To find which of 12 films with (001) faces reaches an ionisation energy of 4.769 eV within 0.100 eV, the ionisation energy is calculated for one candidate after another with HSE06@PBE in GPAW 26.7.0. The crystal structures had been relaxed beforehand with PBEsol.

The band gap of each candidate is known from previous calculations:

<table>
<tr><th>candidate</th><th>crystal structure</th><th>film</th><th>band gap (eV)</th></tr>
<tr><td>Si(001)</td><td>C2/m</td><td>4.7 Å, H-capped</td><td>2.611</td></tr>
<tr><td>PbS(001)</td><td>rock salt</td><td>5.9 Å</td><td>2.113</td></tr>
<tr><td>Ge(001)</td><td>P4_32_12</td><td>5.3 Å, H-capped</td><td>2.558</td></tr>
<tr><td>LiMgN(001)</td><td>Pnma</td><td>12.5 Å</td><td>1.328</td></tr>
<tr><td>NbGaO4(001)</td><td>C2/m</td><td>6.3 Å</td><td>5.551</td></tr>
<tr><td>LiCl(001)</td><td>rock salt</td><td>15.4 Å</td><td>7.119</td></tr>
<tr><td>CaMgO4(001)</td><td>P2_1/c</td><td>7.7 Å</td><td>4.856</td></tr>
<tr><td>NaH(001)</td><td>rock salt</td><td>7.2 Å</td><td>4.054</td></tr>
<tr><td>ZrSO(001)</td><td>P2_13</td><td>11.4 Å</td><td>3.207</td></tr>
<tr><td>GeO2(001)</td><td>P4_12_12</td><td>5.4 Å</td><td>3.806</td></tr>
<tr><td>Na3PSeS3(001)</td><td>–</td><td>14 Å, Se at the surface</td><td>3.234</td></tr>
<tr><td>SnSO(001)</td><td>P2_13</td><td>5.7 Å</td><td>1.454</td></tr>
</table>

Earlier results for films with (001) faces show that those with a larger band gap mostly have a higher ionisation energy. This guides the choice.

For CaMgO4(001), the first candidate, the ionisation energy comes out as 5.957 eV.

To bring the value down, GeO2(001) is taken next, with a smaller band gap of 3.806 eV. It gives 9.451 eV.

The result for GeO2(001) lies further from the target, although the band gap suggested otherwise. The search continues with this in mind. Since the value is above the target, a candidate with a smaller band gap follows: LiMgN(001), at 1.328 eV. Result: 3.645 eV.

A linear estimate from the last two results gives a band gap of about 1.808 eV. The closest remaining candidate is PbS(001) (2.113 eV), which yields 4.702 eV.

This crystal meets the criterion, so no further candidates are checked.